The question addressed here is what biaxial strain in the (111) plane gives AlFe3 (Fm-3m) an in-plane stress of 4.069 GPa, allowing a deviation of 0.900 GPa. It is answered by calculations with PBEsol in the unnamed plane-wave code. The available settings are limited to -2, -1, +1 and +2 %.

Starting at -1 %, the calculation returns -4.503 GPa. So far the value is too low. It is known that more stretching needs more tensile stress. The search therefore continues with +2 %, and the result is 8.234 GPa.

According to a straight line through the last two values, the target should be met at roughly +1.0 %. The run at +1 %, the nearest setting available, gives 4.230 GPa. As this lies within the tolerance around the target value, 4.069 GPa, the search stops here after three runs.

The table below lists each run described above, in the sequence in which it was performed.

| strain (%) | in-plane stress (GPa) |
|---|---|
| -1 | -4.503 |
| 2 | 8.234 |
| 1 | 4.230 |